Crystals that contain sulfur: selection by effective electron mass

Among 10 crystals that contain sulfur, a crystal is sought whose effective electron mass equals 0.248 mₑ, within 0.020 mₑ. Each candidate is calculated in turn with PBE in FLEUR. For the relaxation of the structures, which was done first, PBEsol was used. Earlier calculations give the minimum direct gap of each candidate, as listed below.

```
candidate,minimum direct gap (eV)
Zn2HgSeS2 (P3m1),0.64
RbBiS2 (R-3m),1.77
RbYS2 (R-3m),2.93
BeHgS2 (R3m),0.91
MgPbS2 (R-3m),1.42
MgPbSeS (R3m),1.16
Y2Se2S (P-6m2),1.64
Zn3SeS2 (P3m1),1.62
MgS (rock salt),3.83
CdZnS2 (P-4m2),1.52
```

For crystals that contain sulfur, earlier results indicate that the effective electron mass is mostly larger where the minimum direct gap is larger. This trend guides the choice. The search starts with CdZnS2, whose effective electron mass is found to be 0.153 mₑ. Too low a result leads to RbBiS2, a candidate with a larger minimum direct gap (1.77 eV). The calculation gives 0.245 mₑ. That crystal meets the target of 0.248 mₑ, and the search stops here.